Screening crystals of two elements for a target mean nearest-neighbour distance

The question was which of 10 crystals of two elements had a mean nearest-neighbour distance of 2.6024 Å, within 0.0300 Å. The mean nearest-neighbour distance was calculated for one candidate at a time with PBE in VASP. Below, the already known mean atomic mass is listed for every candidate.

| candidate | mean atomic mass (u) |
|---|---|
| SiO2 (Ima2) | 20.0 |
| MnHg3 (P4/mmm) | 164.2 |
| SnO2 (P4_2/mnm) | 50.2 |
| MnSi (P2_13) | 41.5 |
| RhIr3 (Cu3Au type) | 169.9 |
| NbNi3 (Cu3Au type) | 67.2 |
| Ge5C (P-62m) | 62.5 |
| Ge5Sn3 (P-43m) | 89.9 |
| MnN (NiAs type) | 34.5 |
| InP (Immm) | 72.9 |

Earlier results for crystals of two elements showed that those with a higher mean atomic mass mostly had a larger mean nearest-neighbour distance, and this guided the choice of candidates.

For the first candidate, MnSi, the result was 2.2792 Å. The value lay below the target, so InP, with a higher mean atomic mass (72.9 u), followed. It gave 2.7681 Å. Taking a linear estimate through the two latest results, the target corresponded to a mean atomic mass of about 62.3 u. Ge5C came nearest with 62.5 u and gave 2.1143 Å. A straight line through the last two results put the target at a mean atomic mass of about 70.3 u. Of the remaining candidates, NbNi3 came nearest, at 67.2 u, and it gave 2.6046 Å. With this result the crystal sought was found, and no further candidates were calculated.